### Which of the films that contain aluminium has the wanted surface energy

Among 13 films that contain aluminium, we looked for one with a surface energy of 0.558 J/m², within 0.060 J/m². The surface energy was calculated with MACE-MPA-0+D3(BJ) in MACE 0.3.16, candidate by candidate.

Earlier work had computed the mean nearest-neighbour distance for all candidates. The values follow.

```
candidate,crystal structure,film,mean nearest-neighbour distance (Å)
NbAlO4(010),Pnc2,4.6 Å,1.78
Al2SbAs(11-20),P3m1,10.4 Å,2.49
GaAlN2(11-20),P3m1,4.8 Å,1.85
Al2O3(001),C2/m,22.0 Å,1.78
Al3Sb2As(11-20),P3m1,8.5 Å,2.54
AlSb(110),zinc blende,19.5 Å,2.65
Al2GaAs2P(010),Imm2,6.0 Å,2.38
Al3As2P(010),Imm2,11.9 Å,2.38
AlInCdO4(11-20),R3m,8.4 Å,1.98
Al2Ga2InSb5(11-20),R3m,4.5 Å,2.66
Hf2AlPt2Sb(110),I-42d,4.4 Å,2.59
AlN(110),zinc blende,10.9 Å,1.86
GaAlAs2(11-20),P3m1,4.0 Å,2.43
```

For films that contain aluminium, earlier data linked mean nearest-neighbour distance and surface energy. A larger mean nearest-neighbour distance mostly came with a lower surface energy. That guided which candidate we tried.

We started with AlN(110). It gave 2.648 J/m².

Too high. The next candidate needed a larger mean nearest-neighbour distance. Al2Ga2InSb5(11-20) had 2.66 Å and gave 0.583 J/m².

This crystal met the target of 0.558 J/m². The search ended.